For Pb6TeSe2S3 (C2/m), a volume per atom of 26.936 Å³ is wanted, with a tolerance of 0.200 Å³. The share of Pb replaced by Sn is changed from run to run, and the volume per atom is calculated each time with PBEsol in VASP. Calculations can be run only at the following settings: 0, 33.3, 66.7, 83.3 and 100 %.

The search is started at 0 %, where 27.824 Å³ is obtained.

The search was started at an extreme setting, and the result came out too high. Only one direction is left open. With 66.7 %, the next run yields 26.465 Å³.

A straight line through the last two runs reaches the target at about 44 %. The nearest setting available is 33.3 %, where 27.316 Å³ is obtained.

For the target of 26.936 Å³, the two neighbouring settings 33.3 % and 66.7 % bracket the value, but each misses it by more than the tolerance. The closest result is therefore taken: 27.316 Å³, obtained with 33.3 %. A linear estimate places the target at about 48 %.